For Pb4Te3Se (R-3m), we looked for the strain along [11-20] under uniaxial stress at which the uniaxial stress was −1.5 GPa, give or take 0.1 GPa. We ran PBE in Quantum ESPRESSO 7.5 at one setting after another. We could only run calculations at -3, -1.5, +1.5 and +3 %, so we limited the search to these settings.

Our first run was at +1.5 %. It gave 0.7 GPa.

We were too high at this stage. Since more stretching needs more tensile stress, we moved to −3 %, on the side that should correct this. That run gave −1.4 GPa. This met the target of −1.5 GPa within the tolerance, so we stopped.